The target was a band gap of 1.777 eV for ZnS (P6_3mc), with a tolerance of 0.020 eV, and the setting to find was the biaxial strain in the (0001) plane. All runs used PBEsol in VASP. Runs were possible at 0, +1, +2 and +3 % and at no other settings.

Starting at +1 %, I got 1.997 eV. This was too high. With only one result I could not tell which way to move, so the second run was at 0 %, giving 2.095 eV.

A straight line through the last two runs reached the target at about +3.2 %. The nearest available setting was +3 %, which gave 1.767 eV. That was within the tolerance of the target, so the search stopped there.